Matching a target transverse speed of sound within a set of crystals that contain silver

The task is to find, among 15 crystals that contain silver, a crystal whose transverse speed of sound is 1.175 km/s within 0.080 km/s. We use MACE-MPA-0 in MACE and calculate one candidate after the other.

From earlier calculations we already know the mean nearest-neighbour distance of every candidate. Here they are:

| candidate | mean nearest-neighbour distance (Å) |
|---|---|
| Ag2AuSn (Pm) | 2.97 |
| CoCu2Ag (Cmmm) | 2.65 |
| Zn2GaAgS4 (Aem2) | 2.35 |
| AgAsS2 (R-3m) | 2.65 |
| Ag3Pd (Cu3Au type) | 2.90 |
| LaTi2AgO6 (P4/mmm) | 2.11 |
| TaAg2AsO6 (R-3) | 2.01 |
| InAgO (P4/mmm) | 2.31 |
| Al2CuAgTe4 (I-42m) | 2.64 |
| AgIrW2 (Pmm2) | 2.75 |
| TiAlCuAg (P4mm) | 2.65 |
| NiCu4AgSn2 (Pm) | 2.66 |
| Ti2Co3Ag (R-3m) | 2.55 |
| Al2NiAg (R3m) | 2.59 |
| NiCuAgSn (Pmn2_1) | 2.68 |

We pick candidates with one trend in mind. In earlier results for crystals that contain silver, a larger mean nearest-neighbour distance mostly came with a lower transverse speed of sound.

Starting with NiCu4AgSn2, we get a transverse speed of sound of 1.890 km/s. The result is above the target. We therefore pick a crystal with a larger mean nearest-neighbour distance, Ag3Pd (2.90 Å), and get 1.873 km/s. The value is too high, so we choose Ag2AuSn, which has a larger mean nearest-neighbour distance of 2.97 Å. The calculation gives 1.161 km/s. We are within the tolerance now, so the search stops here with this crystal after three runs.